For ZrSi2 (Cmcm), we search for the share of Si replaced by Ge that gives a lattice parameter c of 3.673 Å within 0.001 Å, calculating each setting with PET-OMAD-S in UPET 0.3.1. Keep in mind that calculations are available only at 0, 5, 12.5 and 25 %, so the answer has to be one of these settings.

At 25 %, the first calculation yields 3.687 Å. Result of the first run, at an extreme setting: too high. Settings on one side are therefore excluded, and 5 % is run next. It gives 3.664 Å.

A straight line through the last two runs reaches the target at about 12.8 %. The nearest available setting is 12.5 %, which gives 3.673 Å. That is within the tolerance, which ends the search after three runs.